Identifying a crystal with a prescribed phonon-limited electron mobility at 300 K among crystals of space group P3m1 that contain nitrogen

To find a crystal among 11 crystals of space group P3m1 that contain nitrogen whose phonon-limited electron mobility at 300 K equals 168.18 cm²/(V s) within 30.00 cm²/(V s), we calculated the phonon-limited electron mobility at 300 K candidate by candidate using PBEsol in Quantum ESPRESSO 7.5. Mobilities combine HSE06 bands (VASP) with GGA electron–phonon couplings (Quantum ESPRESSO).

The following table gives, for each candidate, the effective electron mass known from earlier calculations.

| candidate | electron mass (mₑ) |
|---|---|
| YScGaN3 | 0.350 |
| YScAlN3 | 0.320 |
| YScN2 | 0.693 |
| Al2InN3 | 0.196 |
| YInN2 | 0.117 |
| YAlN2 | 0.248 |
| AlBPN | 0.419 |
| AlB2PN2 | 0.397 |
| Ga2InN3 | 0.073 |
| ZnSiN2 | 0.237 |
| ScAlGaN3 | 0.460 |

Among crystals of space group P3m1 that contain nitrogen, earlier results indicate that a larger effective electron mass is mostly accompanied by a lower phonon-limited electron mobility at 300 K. This relation was used to select the next candidate.

The first candidate, YScGaN3, gives a phonon-limited electron mobility at 300 K of 303.45 cm²/(V s).

This is above the target, so we turned to a crystal with a larger effective electron mass, namely AlB2PN2 (0.397 mₑ), which gives 161.41 cm²/(V s).

This candidate is accordingly the crystal in question, which brought the search to an end.